At which thickness of a film with (110) faces does the electron affinity of CuInS2 (I-42d) reach 4.042 eV, give or take 0.020 eV? Calculations with PBE in GPAW 26.7.0 can answer that. The choice is limited to the settings that can actually be calculated, namely 3.9, 5.9, 7.9 and 9.9 Å.

At 9.9 Å, the first calculation comes out at 4.509 eV. The opening run sat at one end of the range of settings, and its value was too high. With only one direction left to explore, we move to 5.9 Å, which produces 4.307 eV. That was a step the right way, but not a big enough one. At 3.9 Å, further along, the result is 4.056 eV. That is close enough, and the search ends.